Among 12 crystals that contain lanthanum, one is sought whose Debye temperature is 665.99 K, within 10.00 K. Each candidate is calculated in turn, using PBEsol in VASP. The table below lists the mean atomic mass of each candidate. These values are already known.

```
candidate,mean atomic mass (u)
LaPd2Ge2 (I4/mmm),99.4
SrLaTiAlO6 (F-43m),39.7
RbLaSe2 (R-3m),95.6
NaLaZr2O6 (P4/mmm),44.0
LaNbO4 (C2/c),49.3
LaAlSi (I4_1md),64.7
KLaSn2O6 (P4/mmm),51.1
K3La2YTe6 (C2/m),104.1
La2Br5Cl (Pm),89.1
LaGa3Rh (I4mm),90.2
LaZnPd2 (P6_3/mmc),104.3
La4P3Te (Pm-3m),97.0
```

The choice is guided by earlier results. For crystals that contain lanthanum, those with a higher mean atomic mass mostly show a lower Debye temperature.

First, K3La2YTe6 is calculated. The result is 184.20 K. The result is too low. The next candidate is NaLaZr2O6, with a lower mean atomic mass of 44.0 u. It gives 530.18 K. This lies below the target. A crystal with a lower mean atomic mass is tried next: SrLaTiAlO6, at 39.7 u. The result is 669.36 K. This crystal fits. Three runs were made in all.